Calculations with PBEsol, carried out in GPAW 26.7.0 for one candidate after another, are used to find which of 13 films that contain titanium has a density of states near the Fermi level of 0.396 states/eV per atom within 0.030 states/eV per atom. Each candidate has a mean nearest-neighbour distance known from earlier calculations. These values appear in the following table.

| candidate | crystal structure | film | mean nearest-neighbour distance (Å) |
|---|---|---|---|
| Zr2TiTaSi4(100) | – | 7 Å, Ta at the surface | 2.4974 |
| TiNbCu4(110) | Amm2 | 7.7 Å | 2.4966 |
| Ti5Si2Ge8(010) | – | 11 Å, Si at the surface | 2.5867 |
| TiPtGe2(010) | Pmc2_1 | 6.4 Å | 2.5004 |
| Ti2CN(010) | Pmmn | 8.5 Å | 2.0567 |
| Ti2SiC(100) | Imm2 | 7.3 Å | 2.0949 |
| HfTiCrN3(010) | Imm2 | 4.3 Å | 2.0831 |
| TiZn3(111) | Cu3Au type | 17.8 Å | 2.6751 |
| TiC(001) | rock salt | 4.3 Å | 2.0929 |
| TiTa2Si3Ge3(001) | C2 | 20.0 Å | 2.5985 |
| Ti2ZnPd(110) | – | 9 Å, Pd at the surface | 2.6199 |
| TiNbGe2(010) | Cmmm | 9.4 Å | 2.6066 |
| TiNbO4(100) | – | 10 Å, O at the surface | 1.9140 |

Earlier results for films that contain titanium show that those with a larger mean nearest-neighbour distance mostly have a higher density of states near the Fermi level. This trend guides the choice of candidates.

The first candidate is TiNbCu4(110), whose density of states near the Fermi level comes out at 0.780 states/eV per atom. This is too high, so a crystal with a smaller mean nearest-neighbour distance comes next: Ti2CN(010), with 2.0567 Å. It gives 0.212 states/eV per atom. With the last value too low, Ti2SiC(100) is taken next, as its mean nearest-neighbour distance (2.0949 Å) is larger. The calculation yields 0.965 states/eV per atom. Being too high, the value points to a smaller mean nearest-neighbour distance. Accordingly, HfTiCrN3(010) (2.0831 Å) is calculated next, giving 0.417 states/eV per atom. That matches the target of 0.396 states/eV per atom within the tolerance, so this is the crystal that was looked for.